Among 13 crystals that contain copper, which one has a band gap of 1.84 eV, within 0.08 eV? We calculate the band gap one candidate at a time with r2SCAN+D3(BJ) in the unnamed code. Each candidate's mean nearest-neighbour distance is already known from earlier calculations, and the table below lists them:

```
candidate      structure  mean nearest-neighbour distance (Å)
Zn2InCuS4          I-42m                                 2.32
Al2Cu             I4/mcm                                 2.49
Cu2Bi2SeSO2         P4mm                                 2.35
Nb2CuRu             Cmmm                                 2.74
In3Cu2              C2/m                                 2.71
Zn2GaCuS4          I-42m                                 2.29
CuH12C4N20Cl2       P4nc                                 1.23
Al2CuAgS4          I-42m                                 2.30
LiTi4CuAg2          P4mm                                 2.72
CuTe                Pmmn                                 2.58
Zn2AlCuS4          I-42m                                 2.28
BeCu2GeTe4           I-4                                 2.49
InCuAu2            P-6m2                                 2.73
```

Earlier results for crystals that contain copper show that a larger mean nearest-neighbour distance mostly goes with a smaller band gap, and we use that to pick the next candidate.

The first calculation is for Nb2CuRu, and the result is 0.00 eV. The value is too low. The next choice is therefore Zn2GaCuS4, which has a smaller mean nearest-neighbour distance of 2.29 Å, and its result is 1.84 eV. This is the one we wanted, and the search ends after two runs.